Which of 11 point defects in crystals that contain lanthanum has a change in volume per atom of 3.2 %, within 0.1 %? Candidates are calculated one at a time with SevenNet-l3i5+D3(BJ) using SevenNet.

Previously calculated values of the distance to the site's neighbours are shown below. Each row is one candidate.

| candidate | crystal structure | defect | mean distance to neighbours (Å) |
|---|---|---|---|
| La2O3 | C2/m | N-doped, −1% biaxial strain in the (11-20) plane, cell of 30 atoms | 2.715 |
| LaVO4 | P2_1/c | P-doped, cell of 24 atoms | 1.740 |
| La2MgGeO6 | R-3 | In-doped, cell of 40 atoms | 2.120 |
| LaAlO3 | Imma | 25% Ce | 2.679 |
| LaBN2 | P-1 | S-doped, cell of 24 atoms | 1.847 |
| LiLa4AuO8 | Cmmm | Ba-doped, cell of 28 atoms | 2.606 |
| LaYTa2O8 | P2 | Nb-doped, cell of 24 atoms | 2.055 |
| LaLuSi2O7 | C2 | 25% Al | 1.764 |
| LaLuY2O6 | P3m1 | Sn-doped, cell of 40 atoms | 2.415 |
| LaYO3 | P-3m1 | 16.7% F | 2.348 |
| La2YAlO6 | R-3 | Ca-doped, cell of 40 atoms | 2.268 |

Candidates are chosen with one trend in mind. In earlier results for point defects in crystals that contain lanthanum, those with a larger distance to the site's neighbours mostly show a smaller change in volume per atom. First, Sn-doped LaLuY2O6 is calculated. It gives 0.6 %. The value is too low. The next crystal, S-doped LaBN2, has a smaller distance to the site's neighbours of 1.847 Å. The result is 3.2 %. This crystal reaches 3.2 % within the tolerance. The search stops here.